The target is a mean nearest-neighbour distance of 2.41 Å, with a tolerance of 0.01 Å. There are 10 crystals of space group Amm2 that contain sulfur to choose from. Each mean nearest-neighbour distance comes from a MACE-MPA-0 calculation in MACE 0.3.16.

Below is the mean atomic mass of each candidate, known before the search.

| candidate | mean atomic mass (u) |
|---|---|
| Al2In6Te7S | 104.3 |
| SrHf2PbS6 | 84.4 |
| Cu2SeSO8 | 30.5 |
| Mn2Cu4PtSnS8 | 58.4 |
| Cd4SeS3 | 78.1 |
| Zn4TeS3 | 60.7 |
| La4Se3S2O2 | 80.8 |
| Zn4SeS3 | 54.6 |
| CaZn3S4 | 45.6 |
| NaLaHf2S6 | 71.1 |

Candidates are chosen with one trend in mind. In earlier results for crystals of space group Amm2 that contain sulfur, those with a higher mean atomic mass mostly show a larger mean nearest-neighbour distance.

1. The search starts with La4Se3S2O2. The result is 2.60 Å.
2. The value is too high. The next crystal, NaLaHf2S6, has a lower mean atomic mass of 71.1 u. The result is 2.58 Å.
3. This lies above the target. Next is Zn4TeS3, whose mean atomic mass is lower, at 60.7 u. Its result is 2.40 Å.

This crystal meets the target. No further candidates were checked.